### The minimum optical phonon frequency of crystals of space group P3m1 and the search for a match

The search covers 8 crystals of space group P3m1. The goal is a minimum optical phonon frequency of 40 cm⁻¹, within 4 cm⁻¹. One by one, candidates get a PBE calculation in VASP. The volume per atom of every candidate is already known from earlier calculations. Here they are.

```
candidate   volume per atom (Å³)
HfMoC                       14.2
Al3NiAg                     15.8
ScAlInN3                    11.0
Hg4SeS3                     27.9
ZnCd2TeSe2                  29.7
NiIrRu2                     13.4
MgCdSe2                     28.4
Pb2SbBr                     39.5
```

Earlier results give a useful hint, at least for crystals of space group P3m1. The volumes per atom and minimum optical phonon frequencies mostly move in opposite directions. So a candidate with a larger volume per atom likely has a lower minimum optical phonon frequency. For Al3NiAg, the first candidate, the minimum optical phonon frequency is 120 cm⁻¹. To bring the value down, we need a larger volume per atom. ZnCd2TeSe2 has 29.7 Å³ and gives 31 cm⁻¹. A linear estimate puts the ideal volume per atom at about 28.3 Å³. Among those left, MgCdSe2 is nearest with 28.4 Å³. It gives 44 cm⁻¹. MgCdSe2 meets the target of 40 cm⁻¹, with 44 cm⁻¹. The search took three runs.